The task was to set the biaxial strain in the (0001) plane so that LiI (wurtzite) had a band gap of 4.30 eV, within 0.01 eV. Calculations with PBE in VASP answered it. Runs were possible only at -1.2, 0, +1.2 and +2.4 %.

We started at 0 %. The result was 4.38 eV. The value lay above the target. One run could not tell us which way to move. At -1.2 %, we got 4.40 eV. The last step went the wrong way. We crossed to the other side, to +1.2 %. It gave 4.30 eV. That fell within the tolerance. No further run was needed.